Search log for LiAlO2 (R-3m): which pressure gives a minimum optical phonon frequency of 267.8 cm⁻¹, with a tolerance of 4.0 cm⁻¹? Each point is a PBE calculation in Quantum ESPRESSO. Of all possible settings, only 0, 3, 6 and 12 GPa can be used in a run.

First run at 0 GPa: 229.8 cm⁻¹. Undershoot on run one, taken at the limit of the settings. Moving inward to 6 GPa, the value is 267.8 cm⁻¹. That is within tolerance, so the search stops here.